**Searching crystals of space group P-3m1 for a target minimum direct gap**

Among 13 crystals of space group P-3m1, one with a minimum direct gap within 0.2 eV of 2.5 eV is sought. Calculations with rSCAN in Quantum ESPRESSO are run for one candidate at a time. The geometries come from an earlier relaxation with r2SCAN. The mean atomic mass is already known for every candidate and is listed below.

| candidate | mean atomic mass (u) |
|---|---|
| Y2S3 | 54.8 |
| CsAgCl2 | 77.9 |
| RbAgCl2 | 66.1 |
| La2SO2 | 68.4 |
| Cs2PtC2 | 97.0 |
| KAgCl2 | 54.5 |
| Cs2PtF6 | 63.9 |
| La2S3 | 74.8 |
| K2PtC2 | 59.5 |
| La2O3 | 65.2 |
| Y2O3 | 45.2 |
| CsRbZrF6 | 47.1 |
| Rb2PtC2 | 78.0 |

The choice of candidates follows a pattern seen in earlier results for crystals of space group P-3m1: a higher mean atomic mass mostly comes with a smaller minimum direct gap. Starting with Cs2PtC2, the calculation gives 1.4 eV. Too low. The search turns to Rb2PtC2, whose mean atomic mass of 78.0 u is lower, and finds 1.2 eV. Contrary to the rule of thumb, Rb2PtC2 took the value further from the target. Clearly mean atomic mass does not decide everything, and the search continues. With the result too low, La2SO2 follows, having a lower mean atomic mass of 68.4 u. It gives 3.8 eV. A linear estimate from the last two results gives a mean atomic mass of about 73.2 u. With 74.8 u, La2S3 is the closest of the remaining crystals, and it yields 2.6 eV. The target of 2.5 eV is met by La2S3, at 2.6 eV, and the search ends after four runs.